For TaMo3Te3S5 (Pm), the task is to find the biaxial strain in the (001) plane at which the volume per atom comes to 19.68 Å³, give or take 0.06 Å³. The runs were done with PBE+D3(BJ) in VASP. Keep in mind that we can only run the calculations at -3.6, -2.4, -1.2 and 0 %, so the answer has to be one of those settings.

The first run, at 0 %, gives 20.03 Å³. The current result is too high, and stretching a crystal usually gives it more volume. Putting those two together, the next setting to try was -1.2 %. It gave 19.66 Å³. This result is within the tolerance, which ends the search. To hit 19.68 Å³ exactly, interpolation between the runs suggests a setting near -1.14 %.